Question: at what biaxial strain in the (0001) plane does the mean nearest-neighbour distance of Si2Ge3C (P3m1) reach 2.1875 Å, within 0.0009 Å? I answered this with AM05 calculations in VASP 6.6.1. The setting can only take the values -1.5, -1, -0.5 and 0 %.

I began at 0 % and got 2.1987 Å. The last value is too high, and stretching a crystal usually moves its atoms apart. The next setting is therefore -0.5 %, with a result of 2.1939 Å. The last two runs, joined by a straight line, reach the target at roughly -1.17 %. At -1 %, the nearest possible setting, the result is 2.1893 Å. The change was in the right direction but too small. A run at -1.5 % gives 2.1850 Å. Between -1.5 % and -1 % there is no other available setting, and the target, 2.1875 Å, lies between their results without either one being within the tolerance. -1 % comes closest with 2.1893 Å. Interpolating linearly gives roughly -1.21 % for the target.